**Which of the crystals of space group Cm meets a target density**

To find a density of 6.247 g/cm³, within 0.100 g/cm³, among 16 crystals of space group Cm, we evaluate the candidates one at a time with PET-OMat-S+D3(BJ) in UPET. Each candidate's mean atomic mass is known in advance, as the following table shows.

\begin{tabular}{lr}
\hline
candidate & mean atomic mass (u) \\
\hline
ZrTi2VO8 & 30.49 \\
Mo3TeSe4S & 84.82 \\
Ga3InO6 & 42.00 \\
AlGaIn2Sb2As2 & 89.96 \\
K2Na2H4Se3S & 33.10 \\
GaIn7S8 & 70.62 \\
Ga4TeSe3 & 80.43 \\
Be2IBr3 & 64.11 \\
AlGa3Te2Se2 & 81.16 \\
AlGaO3 & 28.94 \\
Cd5HgSeS5 & 83.49 \\
GaIn5Se4S2 & 85.32 \\
Mg2Zn2SiGeO8 & 29.15 \\
BiSbSe2S & 104.15 \\
HfSn2Se5S & 93.65 \\
Bi5SbTe8Se & 151.10 \\
\hline
\end{tabular}

The choice follows a trend from earlier results for crystals of space group Cm: those with a higher mean atomic mass mostly have a higher density.

A calculation for GaIn7S8, the first candidate, yields 4.619 g/cm³. The result falls short of the target. We turn to a crystal with a higher mean atomic mass, HfSn2Se5S with 93.65 u, and obtain 6.231 g/cm³. With this result, the search has found the crystal it looks for.